### Selecting a crystal from the lanthanum-doped crystals by its change in volume per atom

Among 14 lanthanum-doped crystals, we searched for one with a change in volume per atom of -2.796 %, within 0.300 %, calculating one candidate at a time with Quantum ESPRESSO at the PBEsol level.

Table entries below give the distance to the site's neighbours of each candidate as known from earlier calculations.

```
candidate   crystal structure                      defect  mean distance to neighbours (Å)
MgCd3O4                  Amm2  La-doped, cell of 32 atoms                           2.2840
MgZn2O3                  P3m1  La-doped, cell of 36 atoms                           2.2905
BaAlSi                  P-6m2  La-doped, cell of 24 atoms                           3.4172
Mg2Zn5O7                  R3m  La-doped, cell of 42 atoms                           2.2567
MgZn3O4                  Amm2  La-doped, cell of 32 atoms                           2.2674
Sr4As2O                I4/mmm  La-doped, cell of 35 atoms                           2.7029
Sr2ZrHfO6                I4/m  La-doped, cell of 30 atoms                           2.6798
BaSnO3       cubic perovskite  La-doped, cell of 40 atoms                           2.8126
Ba2H3NO6                P-62m  La-doped, cell of 24 atoms                           2.7069
ZrVF6                   Fm-3m  La-doped, cell of 32 atoms                           2.2428
Ba3N                 P6_3/mcm  La-doped, cell of 24 atoms                           2.2670
SrPd5                  P6/mmm  La-doped, cell of 36 atoms                           3.3144
Ba2SiTe4               P2_1/m  La-doped, cell of 28 atoms                           3.3340
Ba3SrNb2O9              P-3m1  La-doped, cell of 30 atoms                           2.8401
```

Since earlier results for lanthanum-doped crystals show that a larger distance to the site's neighbours mostly goes with a smaller change in volume per atom, the candidates are chosen with this in mind.

The search starts with La-doped Ba3N, which yields a change in volume per atom of -1.690 %.

As the result is too high, La-doped MgZn2O3 was taken next because of its larger distance to the site's neighbours, 2.2905 Å, and it gives 4.377 %.

This result for La-doped MgZn2O3 goes against the rule of thumb, moving away from the target, and so the distance to the site's neighbours cannot be all that matters. With the result above the target, we turned to La-doped SrPd5, whose distance to the site's neighbours of 3.3144 Å is larger, and found -0.107 %.

The value lies above the target, and the next candidate, La-doped BaAlSi, has a larger distance to the site's neighbours of 3.4172 Å. It yields -2.631 %.

As this value agrees with -2.796 % within the tolerance, this is the crystal sought, and the search ends here.